Finding the biaxial strain in the (100) plane at which BPO4 (I-4) reaches a set volume per atom

This search looks for the biaxial strain in the (100) plane that gives BPO4 (I-4) a volume per atom of 10.7 Å³, within 0.1 Å³. All runs use PET-OMAD-S+D3(BJ) in UPET. The available settings are -1.5, 0, +1.5 and +3 %. No others can be run.

The first run is at 0 %. It gives 10.4 Å³.

Current value: too low. Since stretching a crystal usually gives it more volume, the search moves toward +1.5 %. The run at +1.5 % gives 10.7 Å³.

This lies within the tolerance. The search ends.